Which of the films with (010) faces that contain sulfur has the wanted ionisation energy

Here are 10 films with (010) faces that contain sulfur. We want one whose ionisation energy comes to 4.91 eV, within 0.05 eV. Candidates are calculated one after another with HSE06 in VASP. The atomic positions and cells come from an earlier relaxation with PBEsol.

For each candidate, the band gap comes from earlier calculations. They are listed below.

\begin{tabular}{lrrr}
\hline
candidate & crystal structure & film & band gap (eV) \\
\hline
CuAgS(010) & Cmcm & 13.5 Å & 1.136 \\
HfSnS3(010) & Pnma & 5.5 Å & 2.389 \\
Sb4Te3S3(010) & Cm & 8.2 Å & 1.431 \\
GeSn4Te2S3(010) & R3m & 8.3 Å & 1.234 \\
Ge3TeSeS(010) & Cm & 7.9 Å & 1.183 \\
Bi4Te3S3(010) & Cm & 8.4 Å & 1.465 \\
Cu2GeS3(010) & Cc & 16.7 Å & 1.406 \\
Ge2TeS(010) & Cm & 10.0 Å & 0.892 \\
Ag2GeS3(010) & Cmc2\_1 & 10.4 Å & 2.048 \\
Zn3Hg2SeS4(010) & Imm2 & 5.9 Å & 2.026 \\
\hline
\end{tabular}

The choice of candidates draws on a trend seen in films with (010) faces that contain sulfur. There, a larger band gap mostly goes with a higher ionisation energy.

Starting with HfSnS3(010), we get 6.28 eV. That is too high, so the next candidate should have a smaller band gap. The choice is Ge3TeSeS(010), whose band gap is 1.183 eV. It gives 5.09 eV. A straight line through the last two results puts the target at a band gap of about 1.001 eV. Of the candidates left, Ge2TeS(010) comes nearest, at 0.892 eV. It gives 4.92 eV. It lies within the tolerance, so this is the crystal that was sought. The search took three runs.